Calculations with PBEsol in VASP 6.6.1 were made, one candidate at a time, to find which of 10 crystals of space group I-43m had a formation energy of -0.88 eV/atom within 0.04 eV/atom.

The candidates, with their mean nearest-neighbour distance from earlier calculations, were as follows.

| candidate | mean nearest-neighbour distance (Å) |
|---|---|
| Na3BiSe4 | 2.78 |
| K3SbO4 | 2.22 |
| Li3SbO3 | 1.91 |
| Na3PS4 | 2.35 |
| Na3SbO3 | 2.15 |
| K3SbO3 | 2.27 |
| K3SbTe4 | 3.01 |
| Na3AsS4 | 2.44 |
| AlIn3P4 | 2.54 |
| K3SbS4 | 2.65 |

The choice was guided by earlier results for crystals of space group I-43m, in which a larger mean nearest-neighbour distance mostly went with a higher formation energy.

1. The calculation for AlIn3P4, taken first, gave 0.10 eV/atom.
2. Since the value exceeded the target, Na3SbO3, with its smaller mean nearest-neighbour distance of 2.15 Å, was taken next, giving -1.60 eV/atom.
3. By a straight line through the last two points, the target lay at a mean nearest-neighbour distance of about 2.32 Å. Among the remaining candidates Na3PS4 was nearest (2.35 Å) and gave -0.90 eV/atom.

Its result matched -0.88 eV/atom within the tolerance, which made it the crystal looked for.